**Crystals that contain oxygen: search for a crystal with the required elastic constant C11**

Calculations with SevenNet-l3i5 in SevenNet were run one candidate at a time to find which of 10 crystals that contain oxygen gives an elastic constant C11 of 128.5 GPa within 7.0 GPa. The table below records the formation energy of each candidate, as obtained in earlier calculations.

| candidate | formation energy (eV/atom) |
|---|---|
| TiPbTeO2 (P4mm) | -1.66 |
| HgPbO3 (R32) | -0.57 |
| La2TiSnO6 (R-3) | -2.79 |
| HfNbPb2O6 (I4/m) | -2.22 |
| Mg3SO2 (P-3m1) | -2.05 |
| Sc2Hf2O7 (Fd-3m) | -3.34 |
| Sc2ZnPbO6 (P-6m2) | -2.12 |
| ZrHfGe2O8 (I-4m2) | -2.55 |
| Nb4TlO5F (P4/mmm) | -2.07 |
| NbAlO4 (I-4m2) | -2.66 |

Previous results for crystals that contain oxygen had shown that a higher formation energy was mostly accompanied by a lower elastic constant C11, and the next pick was based on this.

La2TiSnO6 was calculated first. Its elastic constant C11 came out at 189.1 GPa. With the result too high, the search moved to a higher formation energy: HfNbPb2O6 (-2.22 eV/atom), which gave 211.0 GPa. For HfNbPb2O6, the value went the wrong way despite the formation energy. Other factors evidently played a part, and the search went on. Since the value exceeded the target, TiPbTeO2 was chosen for its higher formation energy of -1.66 eV/atom. The result was 130.0 GPa. This crystal fulfilled the target, 128.5 GPa, and the search ended after three runs.